Selecting a crystal by electron affinity among films that contain aluminium

Which of 15 films that contain aluminium has an electron affinity of 5.13 eV, within 0.06 eV? The electron affinity is calculated with r2SCAN in GPAW, one candidate at a time. Structures used here come from an earlier relaxation with PBEsol.

The table below lists the band gap of each candidate, taken from earlier calculations.

| candidate | crystal structure | film | band gap (eV) |
|---|---|---|---|
| Al2GaP2N(100) | Imm2 | 9.0 Å | 1.2 |
| Al2GaP3(100) | Imm2 | 5.8 Å | 0.7 |
| Al2TeC(11-20) | R3m | 7.2 Å | 1.1 |
| LiAlH4(110) | P-43m | 8.5 Å | 4.2 |
| AlP(10-10) | wurtzite | 16.7 Å | 2.2 |
| Al2GaAs3(010) | Imm2 | 18.1 Å | 1.3 |
| Ga3AlN4(010) | Cm | 4.7 Å | 1.9 |
| AlTlAsP(11-20) | P3m1 | 10.3 Å | 0.9 |
| Al5As4P(100) | Imm2 | 6.0 Å | 0.5 |
| AlGaS3(100) | C2/m | 15.1 Å | 1.4 |
| AlGaInP3(11-20) | P3m1 | 5.9 Å | 0.8 |
| AlGaCu2O4(10-10) | P-3m1 | 7.6 Å | 1.2 |
| AlGa2As2P(010) | Imm2 | 11.9 Å | 1.3 |
| AlGa2As3(11-20) | – | 8 Å, As at the surface | 1.4 |
| Al7Sb2As5(110) | – | 14 Å, Sb at the surface | 0.5 |

The choice is guided by earlier results for films that contain aluminium: those with a larger band gap mostly have a smaller electron affinity.

The search begins with AlGa2As3(11-20), which gives 4.05 eV. Too low. Next comes Al5As4P(100), whose band gap is smaller at 0.5 eV, and it gives 5.10 eV. This matches the target of 5.13 eV within the tolerance, and after two runs the crystal sought has been found.